For GaSe (P-6m2), the aim is to find the number of layers at which the ionisation energy becomes 5.31 eV, within 0.03 eV. This was done with PBE+D3(BJ), using VASP 6.6.1. I should say that runs are possible at 1, 2, 3 and 4 layers and at nothing in between.

The first run, at 4 layers, gave 5.18 eV.

Next comes 3 layers, with a result of 5.30 eV. The reason for this choice is that the first run, at an end of the available settings, gave a value that was too low, which leaves only one side open.

This result is close enough to 5.31 eV, so no further runs are needed. The search took two runs in total.